# Finding a crystal with a given defect formation energy among copper vacancies

The target is a defect formation energy of 1.454 eV, with a tolerance of 0.040 eV. There are 14 copper vacancies to choose from. We calculate them one at a time, with PBE in the unnamed code.

Before we start, let us look at what is known. Earlier calculations provide the outward shift of the neighbours of each candidate. The table lists them.

| candidate | crystal structure | defect | mean outward shift of neighbours (Å) |
|---|---|---|---|
| SrCaCu10 | P6/mmm | Cu vacancy (site 1 of 3), cell of 35 atoms | -0.02 |
| FeCu2GeS4 | I-42m | Cu vacancy, cell of 31 atoms | -0.04 |
| Al4CuIr | R-3m | Cu vacancy, cell of 23 atoms | 0.01 |
| Cu3Se2 | P-42_1m | Cu vacancy (7-fold site), cell of 29 atoms | -0.06 |
| Cu6SeS5 | P3m1 | Cu vacancy (site 6 of 6), cell of 35 atoms | -0.02 |
| La2CuO4 | Cmce | Cu vacancy, cell of 27 atoms | 0.10 |
| CdCu3O4 | P3m1 | Cu vacancy (site 3 of 3), cell of 31 atoms | 0.23 |
| AlGaCu2O4 | P-3m1 | Cu vacancy, cell of 31 atoms | 0.05 |
| LuCu5 | F-43m | Cu vacancy (6-fold site), cell of 23 atoms | -0.05 |
| LaCuO2 | R-3m | Cu vacancy, cell of 31 atoms | 0.22 |
| Cu2H | R-3m | Cu vacancy, cell of 35 atoms | 0.04 |
| Cu2HgSnSe4 | I-42m | Cu vacancy, cell of 31 atoms | -0.06 |
| SrCu4As2 | R-3m | Cu vacancy (next to 4 As and 6 Cu), cell of 27 atoms | -0.08 |
| Ba2NaCu2AgO4 | P-1 | Cu vacancy (8-fold site), cell of 29 atoms | 0.23 |

For copper vacancies, a larger outward shift of the neighbours mostly goes with a higher defect formation energy. Earlier results show this. It helps us pick the next candidate. First we calculate the Cu vacancy in Cu6SeS5. The result is 0.806 eV. The result is below what we want. We turn to the Cu vacancy in La2CuO4, which has a larger outward shift of the neighbours of 0.10 Å. Its calculation gives 0.741 eV. The result for the Cu vacancy in La2CuO4 moved away from the target. This goes against the rule of thumb. So the outward shift of the neighbours is not all that counts. We continue the search. Because the last result is too low, we move to the Cu vacancy in CdCu3O4, whose outward shift of the neighbours of 0.23 Å is larger. The calculation yields 1.624 eV. A linear estimate from the last two results places the target near an outward shift of the neighbours of 0.20 Å. The closest remaining candidate is the Cu vacancy in LaCuO2, at 0.22 Å, giving 1.444 eV. This is the crystal we were looking for. The search stops here.